### Searching over the biaxial strain in the (010) plane for a wanted maximum zone-centre phonon frequency without LO shift in MgSiN2 (Pna2_1)

The question is at what biaxial strain in the (010) plane the maximum zone-centre phonon frequency without LO shift of MgSiN2 (Pna2_1) equals 960.4 cm⁻¹, give or take 2.0 cm⁻¹. Each run is a PBEsol calculation in the unnamed code. Keep in mind that runs are restricted to -1.2, 0, +1.2 and +2.4 %.

The search begins at +1.2 %, with a result of 932.0 cm⁻¹. The value is below the target. To see which way the setting acts, we try 0 % and get 946.1 cm⁻¹. A straight line through the last two runs reaches the target at about -1.2 %. The nearest available setting is -1.2 %, which gives 959.5 cm⁻¹. This meets the target, and we stop.